Search over strain along a shortest lattice vector under uniaxial stress for a target electron affinity in P (single layer)

Calculations with PBEsol in GPAW 26.7.0 were used to determine at which strain along a shortest lattice vector under uniaxial stress the electron affinity of P (single layer) comes to 4.29 eV, within 0.01 eV. Runs are available at -0.8, 0, +0.8 and +1.6 % and at no other settings, which means the setting in question can only be one of these.

The initial run is made at 0 % and gives 4.26 eV.

The result falls short of the target, and a second point is needed to tell which way to move. At -0.8 %, the value is 4.29 eV.

That is close enough to 4.29 eV to fall within the tolerance, and no further runs were needed.